Calculations with PBEsol in VASP are used to locate the thickness of a film with (001) faces at which ZrO2 (I4_1/amd) has an electron affinity of 2.73 eV, within 0.02 eV. Calculations are available only at 5.3, 8, 10.7 and 13.3 Å.

At 13.3 Å, the starting point, the value is 2.87 eV.

A value that is too high at the extreme setting of the range leaves only one direction open. The search continued with 8 Å and obtained 2.73 eV.

This satisfies the tolerance around the target 2.73 eV, and the search concludes after two runs.